### Finding a crystal with a set Young's modulus among crystals of space group Imm2

To find which of 10 crystals of space group Imm2 reaches a Young's modulus of 60.77 GPa within 8.00 GPa, we ran PET-OMAD-S calculations in UPET, one candidate at a time. From earlier calculations we had the following values of volume per atom for the candidates.

```
candidate	volume per atom (Å³)
NbBiAs2I2	31.0
TaNbAsP	16.3
GaIn2Sb2As	30.3
W5Si9Ge	13.5
Zn5TeSe3S	22.8
AlInBSb3	26.6
Mg5TeSe4	27.4
Si7C3	13.5
LiIn2BiSeS	28.1
In2BAsP2	20.8
```

Among crystals of space group Imm2, a larger volume per atom had mostly gone with a lower Young's modulus in earlier results, and we chose candidates accordingly. We started with Si7C3, which gave 212.20 GPa. The value was above the target. We moved to a larger volume per atom and took Zn5TeSe3S (22.8 Å³), which gave 72.96 GPa. Too high. The next candidate, Mg5TeSe4, had a larger volume per atom of 27.4 Å³ and came out at 35.01 GPa. Too low. The next candidate, AlInBSb3, had a smaller volume per atom of 26.6 Å³ and came out at 63.93 GPa. So this was the crystal in question, found after four runs.